Setting the distance to the site's neighbours of ZnSnAs2 (R3m) by varying the share of As replaced by Se

Sought: the share of As replaced by Se that brings the distance to the site's neighbours of ZnSnAs2 (R3m) to 2.6578 Å, within 0.0080 Å. Each run uses PBE in VASP 6.6.1. Only the settings 0, 7.14, 12.5 and 25 % are available for calculation, and no values in between can be run.

Starting at 0 %, the result is 2.5038 Å. The search began at the limit of the available settings, and the result there was too low. With only one direction left open, the next run took 12.5 % and returned 2.6191 Å. The step helped but fell short. Further on, at 25 %, the result is 2.6593 Å. Since the result is within the tolerance, the search ends. Between the runs, interpolation puts exactly 2.6578 Å at about 24.53 %.

Each run mentioned above appears in the table below, listed in the order it was made.

```
share replaced (%)  mean distance to neighbours (Å)
0                                            2.5038
12.5                                         2.6191
25                                           2.6593
```